The task is to find the strain along [010] under uniaxial stress at which Mg6SO5 (P2/m) has a band gap of 3.136 eV, within 0.010 eV. Calculations with HSE06@PBE, run in GPAW, provide the answer. These calculations start from structures that had already been relaxed with PBEsol. The available runs cover -2.25, -1.5, -0.75 and 0 % and nothing in between.

The search opens at -2.25 %, where the result is 2.965 eV. The search began at one boundary of the settings, where the value proved too low. Moving to the only side left, it tries -0.75 % and finds 3.132 eV. The value meets the target of 3.136 eV within the tolerance. The search is complete after two runs.